We seek the biaxial strain in the (001) plane at which the in-plane stress of WMo (Cmme) comes to −3.688 GPa, within 0.800 GPa. Each run is a calculation with PBEsol in VASP. Only the settings -1.5, -0.75, +0.75 and +1.5 % can be computed.

A first calculation at +1.5 % gives 6.785 GPa.

The current value is too high. Since more stretching needs more tensile stress, the setting should move accordingly. The next run uses +0.75 %. Its value is 3.559 GPa.

By a linear estimate, the target lies at about −0.93 %. The closest setting we can use is −0.75 %, which gives −3.950 GPa.

The tolerance is satisfied. The search therefore ends.